Target: substitution energy of -2.99 eV, within 0.30 eV, among 12 barium-doped crystals that contain oxygen. Method PBEsol, program unnamed, one candidate per run. The table below lists the distance to the site's neighbours for each candidate, as obtained in earlier calculations.

| candidate | crystal structure | defect | mean distance to neighbours (Å) |
|---|---|---|---|
| LaTaO4 | Cmc2_1 | Ba-doped, cell of 24 atoms | 2.7748 |
| La2O3 | Ia-3 | Ba-doped, cell of 40 atoms | 2.6332 |
| KNbO3 | Amm2 | Ba-doped, cell of 30 atoms | 2.8080 |
| SrNb3O6 | R3m | Ba-doped, cell of 70 atoms | 2.6754 |
| MgO2 | Pa-3 | Ba-doped, cell of 48 atoms | 2.5294 |
| K2NbSbO6 | Pmm2 | Ba-doped, cell of 40 atoms | 2.8132 |
| Y2O3 | P-3m1 | Ba-doped, cell of 45 atoms | 2.6014 |
| SrMoO4 | I4_1/a | Ba-doped, cell of 48 atoms | 2.6748 |
| LaYO3 | R32 | Ba-doped, cell of 30 atoms | 2.6646 |
| ZrO2 | P4_2/nmc | Ba-doped, cell of 48 atoms | 2.5550 |
| SrSiO3 | cubic perovskite | Ba-doped, cell of 40 atoms | 2.6363 |
| KPd2O3 | R-3m | Ba-doped, cell of 48 atoms | 2.6595 |

Previous results show that, for barium-doped crystals that contain oxygen, the distances to the site's neighbours and substitution energies mostly move in opposite directions: a larger distance to the site's neighbours goes with a lower substitution energy. The choice was made accordingly.

Ba-doped LaYO3 is calculated first: 4.26 eV. The value exceeds the target. A larger distance to the site's neighbours is chosen, that of Ba-doped K2NbSbO6 (2.8132 Å), giving -2.92 eV. The crystal sought is therefore this one. No further candidates were examined.